Finding a target minimum direct gap among crystals that contain hydrogen

The task is to find, among 13 crystals that contain hydrogen, a crystal with a minimum direct gap of 1.212 eV, within 0.200 eV. Candidates are calculated one after another with HSE06@PBE in GPAW 26.7.0. All structures were first relaxed with PBE+D3(BJ), and the calculations were then performed on them. The table below lists the candidates together with their mean atomic mass, which is already known.

```
candidate  structure  mean atomic mass (u)
AlH3O3        P2_1/c                 11.14
K5PH2         P4/mmm                 28.56
K2CaH2I2      P4/mmm                 53.44
AgPH2O2         C2/m                 28.81
K2CaH2Cl2     P4/mmm                 27.31
H3OF            Pnma                  7.60
Y2HSe2I         Pmm2                 77.28
LiH2N       P4_2/ncm                  5.74
LiLuH2F2         R3m                 36.99
H2O           C222_1                  6.00
Rb3HI2        P4/mmm                 85.20
K2CaH2Br2     P4/mmm                 40.01
ZrP2H2O6       P-3m1                 22.83
```

Since earlier results for crystals that contain hydrogen show that a higher mean atomic mass mostly comes with a smaller minimum direct gap, the candidates are chosen with this in mind.

The first candidate is K2CaH2Cl2, and its minimum direct gap comes out as 4.826 eV.

The value is above the target, which points to a higher mean atomic mass. Accordingly, Y2HSe2I (mean atomic mass 77.28 u) is calculated and gives 1.255 eV.

The result falls within the tolerance, and the search among the crystals stops here after two runs.